For ScAl3 (Cu3Au type), the isotropic strain was sought at which the volume per atom equals 17.19 Å³, within 0.08 Å³. The answer was obtained from PBEsol calculations in the unnamed plane-wave code. Only 0, +0.6, +1.2, +1.8, +2.4 and +3 % are available as settings for these runs.

First, a run at 0 % was made, giving 16.89 Å³. It is known that a stretched lattice has more volume per atom. With the current value too low, the search was therefore moved to +1.8 %, where 17.81 Å³ was found. A linear estimate from the last two runs puts the target at about +0.59 %, so the nearest setting available, +0.6 %, was used next. It gave 17.19 Å³. This lies within the tolerance, and the search was stopped after three runs.